**Tuning the formation energy of MgZn2CdSe4 (Cm) by share of Se replaced by S**

At which share of Se replaced by S does MgZn2CdSe4 (Cm) have a formation energy of -0.747 eV/atom, within 0.010 eV/atom? We answer this question with LDA calculations in CP2K 2026.2. For this question, the available settings are 0, 25, 50, 75 and 100 %, and we cannot compute any values in between.

The search starts at 75 %, where the result is -0.909 eV/atom. The value lies below the target. Since a single run does not tell us the direction, we try 50 % next and obtain -0.859 eV/atom.

The direction is right but the step is too small. At 25 %, further along, the result is -0.808 eV/atom. We are moving the right way but have not yet reached the target, so we continue to 0 % and obtain -0.746 eV/atom. Since the value is within the tolerance, the search ends.